Biaxial strain in the (001) plane and the volume per atom of K2GeAs2 (Ibam)

The task is to find the biaxial strain in the (001) plane that brings the volume per atom of K2GeAs2 (Ibam) to 31.71 Å³. A deviation of up to 0.10 Å³ is accepted. We use MACE-MPA-0 in MACE. Only the settings 0, +1, +2 and +3 % are available for runs.

A first run at 0 % gives 31.39 Å³.

A value that is too low calls for a change of setting. Since stretching a crystal usually gives it more volume, the change went toward +2 %. This gave 32.40 Å³.

A straight line through the last two runs reaches the target at about +0.6 %. The nearest available setting is +1 %. It gives 31.89 Å³.

Between the neighbouring settings 0 % and +1 %, the result passes the target of 31.71 Å³. Neither result is within the tolerance. The closest value is 31.89 Å³, from +1 %. A straight line between the two points meets the target at about +0.6 %.